This entry searches 10 crystals of three elements for a band gap of 3.3 eV, within 0.2 eV. Each candidate is calculated in turn with PBE0 in the unnamed code. The crystal structures had been relaxed with LDA before these calculations.

Each candidate is listed below with its mean atomic mass, which is already known.

<table>
<tr><th>candidate</th><th>structure</th><th>mean atomic mass (u)</th></tr>
<tr><td>YSc3O6</td><td>R3</td><td>31.98</td></tr>
<tr><td>AlBN2</td><td>P3m1</td><td>16.45</td></tr>
<tr><td>MgV2O6</td><td>C2/m</td><td>24.69</td></tr>
<tr><td>La2I3Br3</td><td>Amm2</td><td>112.28</td></tr>
<tr><td>AlGa3P4</td><td>P-43m</td><td>45.01</td></tr>
<tr><td>La2I3Cl3</td><td>Amm2</td><td>95.61</td></tr>
<tr><td>AlIn3P4</td><td>P-43m</td><td>61.92</td></tr>
<tr><td>La2I3F3</td><td>Amm2</td><td>89.44</td></tr>
<tr><td>YAl3O6</td><td>R3</td><td>26.58</td></tr>
<tr><td>Pb3TeS2</td><td>I4/mmm</td><td>135.55</td></tr>
</table>

Earlier data on crystals of three elements link the mean atomic mass to the band gap. A higher mean atomic mass there mostly means a smaller band gap. This directs the search.

The first run is for YSc3O6. Its band gap is 7.0 eV.

Too high. La2I3Cl3 is chosen next for its higher mean atomic mass of 95.61 u. The result is 3.4 eV.

The search ends with this crystal, after two runs. Its result is within the tolerance.